Matching a wanted minimum direct gap among films with (110) faces that contain sulfur

The question is which of 14 films with (110) faces that contain sulfur reaches a minimum direct gap of 1.13 eV, within 0.09 eV. We answer it by calculating one candidate after the other with PBE in Quantum ESPRESSO. The mean nearest-neighbour distance of each candidate is known from earlier calculations and is listed below.

```
candidate      crystal structure                     film  mean nearest-neighbour distance (Å)
AgPS3(110)                  C2/m                    5.7 Å                               2.1238
CaSO4(110)                 F-43m                    9.1 Å                               1.5909
Si5Te2S8(110)                  –  10 Å, Te at the surface                               2.1686
LaSO(110)                   Cmce                   10.9 Å                               2.2312
SnS(110)                    Pnma                    3.8 Å                               2.5922
SiS2(110)                  I-42d                    8.0 Å                               2.0796
Si4SO7(110)                    –   12 Å, S at the surface                               1.6504
Si5Se2S8(110)                  –  10 Å, Se at the surface                               2.1326
SnPb2S3(110)              I4/mmm                   11.9 Å                               2.6942
PbS(110)               rock salt                    8.5 Å                               2.7564
Ba3ZnP2S(110)             P4/mmm                    6.6 Å                               2.7037
BeS(110)             zinc blende                    5.2 Å                               2.0485
CdS(110)             zinc blende                    6.3 Å                               2.5101
Pb6SeS5(110)                P2/m                   11.1 Å                               2.7854
```

A useful guide comes from earlier results for films with (110) faces that contain sulfur. Those with a larger mean nearest-neighbour distance mostly have a smaller minimum direct gap, so we pick candidates with this in mind. The first candidate is Pb6SeS5(110), and its minimum direct gap comes out as 0.87 eV. We fall short of the target, so the next candidate is SnPb2S3(110), with a smaller mean nearest-neighbour distance of 2.6942 Å. Its result is 1.16 eV. This is the crystal we were looking for, and the search ends here after two runs.